Sought among 15 crystals that contain zirconium: a volume per atom of 13.328 Å³, within 0.400 Å³. Candidates are calculated one at a time with MACE-MPA-0 in MACE.

Mean atomic mass, already known, for each candidate:

| candidate | mean atomic mass (u) |
|---|---|
| Zr4CN3 (Cmmm) | 52 |
| ZrHfC2 (R3m) | 73 |
| BaCaZr2O6 (Imm2) | 46 |
| ZrHg3 (Cu3Au type) | 173 |
| ZrPtGe2 (Pmma) | 108 |
| ZrHf2NbO8 (P2) | 56 |
| Zr3NbC2N2 (R-3m) | 52 |
| ZrHfCoP (P2_1/m) | 90 |
| ZrSe (NiAs type) | 85 |
| Zr2HfNbN4 (P-6m2) | 64 |
| Zr5NbN6 (P-3m1) | 53 |
| ZrIn2N3 (Immm) | 60 |
| Zr4C3 (R-3m) | 57 |
| Sr2ZrTiO6 (P4/mcc) | 41 |
| Zr2InMo2Te8 (Imm2) | 116 |

For crystals that contain zirconium, earlier results link a higher mean atomic mass mostly to a larger volume per atom. The choice of candidates follows this. Starting with Zr3NbC2N2: volume per atom 12.171 Å³. Since the target is undershot, the next candidate is ZrIn2N3, whose mean atomic mass is higher at 60 u, and it returns 13.224 Å³. Close enough to 13.328 Å³, so this is the crystal sought.